The task is to find the thickness of a film with (100) faces at which Al3Ru4Mo (I4/mmm) has a work function of 4.777 eV, to within 0.005 eV. The calculations use r2SCAN in VASP. Calculations are available only at the following settings: 4.2, 6.4, 8.5 and 10.6 Å.

A first calculation at 6.4 Å yields 4.861 eV. The value is above the target. One run alone does not show the direction, so we try 8.5 Å next and obtain 4.881 eV. That moved away from the target. We therefore turn to the other side and try 4.2 Å, obtaining 4.777 eV. Since this lies within the tolerance, the search is finished.